Target: a mean nearest-neighbour distance of 2.194 Å for Ta3NbC4 (Cmmm), within 0.003 Å, reached by adjusting the strain along [010] under uniaxial stress. Method: MACE-MPA-0, in MACE. Calculations are available only at the following settings: -3, -2, -1 and 0 %.

We begin at 0 %, which yields 2.233 Å. The present result is too high, and stretching a crystal usually moves its atoms apart. This points to -1 % as the next setting. There the value comes out at 2.215 Å.

The last two runs, joined by a straight line, point to roughly -2.2 %. The closest setting that can be used is -2 %, and it yields 2.192 Å. With this the target of 2.194 Å is met within the tolerance, and the search is complete.